Crystals of space group P2/m that contain platinum: locating a crystal by its maximum atomic spin moment

Target: maximum atomic spin moment equal to 3.460 μB within 0.100 μB, among 15 crystals of space group P2/m that contain platinum. Method PBE, code VASP 6.6.1, one candidate per run. Known densities of states near the Fermi level from earlier calculations, per candidate:

| candidate | DOS within 0.2 eV of the Fermi level (states/eV per atom) |
|---|---|
| CoNiPt | 1.17 |
| Fe2Ni2PdPt | 0.86 |
| Mn3Co2Pt5 | 0.83 |
| CoCu2Pt | 0.96 |
| Fe2CoPt | 1.00 |
| Co3PtTe4 | 0.85 |
| Ni2PdPt | 1.56 |
| Fe3Pt | 0.74 |
| CoNi2Pt | 1.36 |
| Ni3Pt | 1.38 |
| Fe2NiPt3 | 0.96 |
| FeNi2Pt | 1.09 |
| Co4NiPtRu2 | 1.49 |
| MnFe2Pt3 | 0.63 |
| MnNi2Pt | 0.87 |

Among crystals of space group P2/m that contain platinum, a higher density of states near the Fermi level has mostly gone with a smaller maximum atomic spin moment in earlier results, so the search uses that.

1. Mn3Co2Pt5 first: 3.633 μB.
2. That is above target. Next is MnNi2Pt, with a higher density of states near the Fermi level of 0.87 states/eV per atom. Result: 3.444 μB.

That is close enough to 3.460 μB to be within the tolerance, so this crystal is the one sought.